Finding the strain along [111] under uniaxial stress that gives PbSe (rock salt) the wanted density

For PbSe (rock salt), we search for the strain along [111] under uniaxial stress that gives a density of 8.183 g/cm³ within 0.005 g/cm³, calculating each setting with HSE06 in the unnamed code. Keep in mind that calculations are available only at -3.6, -2.4, -1.2 and 0 %, so the answer has to be one of these settings.

At 0 %, the first calculation yields 8.087 g/cm³.

So far the result is too low. Recall that stretching a crystal usually lowers its density. Following that, we try -2.4 % next and obtain 8.151 g/cm³.

Fitting a straight line to the last two results suggests -3.6 %. Rounding to the nearest available setting, we run -3.6 % and get 8.183 g/cm³.

That is within the tolerance, which ends the search after three runs.